### Searching antimony-doped crystals that contain phosphorus for a target change in volume per atom

The target is a change in volume per atom of 0.912 % with a tolerance of 0.100 %, among 9 antimony-doped crystals that contain phosphorus. Calculations use r2SCAN+D3(BJ)-ATM in the unnamed plane-wave code, one candidate at a time. From earlier calculations, the candidates have the following distances to the site's neighbours:

| candidate | crystal structure | defect | mean distance to neighbours (Å) |
|---|---|---|---|
| Sr2ZnBiP | P2_1/m | Sb-doped, cell of 30 atoms | 2.6530 |
| BP | wurtzite | Sb-doped, cell of 72 atoms | 2.1545 |
| Ta4As3P | C2 | Sb-doped, cell of 32 atoms | 2.7000 |
| CuPN2 | I-42d | Sb-doped, cell of 40 atoms | 1.9587 |
| Ca3Zn2Cu2P4 | P-3m1 | Sb-doped, cell of 33 atoms | 2.5044 |
| In6As5P | P3m1 | Sb-doped, cell of 48 atoms | 2.7535 |
| Sn4As3P | Pm-3m | Sb-doped, cell of 32 atoms | 2.8460 |
| Cu2AgPS4 | Pmn2_1 | Sb-doped, cell of 32 atoms | 2.5436 |
| Cu3PS4 | Pmn2_1 | Sb-doped, cell of 32 atoms | 2.4842 |

The choice follows a trend from earlier results for antimony-doped crystals that contain phosphorus: where the distance to the site's neighbours is larger, the change in volume per atom is mostly smaller.

1. Sb-doped Ta4As3P is calculated first and gives 1.364 %.
2. The value is too high. Moving to a larger distance to the site's neighbours, we take Sb-doped In6As5P, whose distance to the site's neighbours is 2.7535 Å, and obtain 0.921 %.

That matches the target of 0.912 %, and the search among the crystals stops here.